## Which biaxial strain in the (100) plane gives Sr2TiRuO6 (I4/m) the volume per atom we want

Using PBE in VASP, we look for the biaxial strain in the (100) plane at which Sr2TiRuO6 (I4/m) reaches a volume per atom of 11.936 Å³, allowing 0.030 Å³ either way. Runs can only be done at the following settings: -3.6, -2.4, -1.2 and 0 %.

Our first run is at 0 %, with a result of 12.299 Å³.
We know that stretching a crystal usually gives it more volume. With the current value too high, that points toward -1.2 %, which comes out at 12.123 Å³.
Drawing a straight line through the last two results puts the target near -2.5 %. We run the closest setting, -2.4 %, and get 11.948 Å³.
With that, the result is inside the tolerance and no further runs are needed.